The task is to find the biaxial strain in the (001) plane at which YPtSb (half-Heusler) has a strain normal to the plane of 0.98 %. A deviation of 0.20 % is allowed. Each run is a calculation with PBE, done in VASP 6.6.1. Only the following settings can be computed: -2, -1, +1 and +2 %.

We start at +2 %. The result is -1.57 %. The value so far is too low. We know that a crystal that is stretched in a plane usually gets thinner across it. So the next setting is -1 %, on the side this points to. It gives 0.87 %. The result lies within the tolerance. We are done after two runs.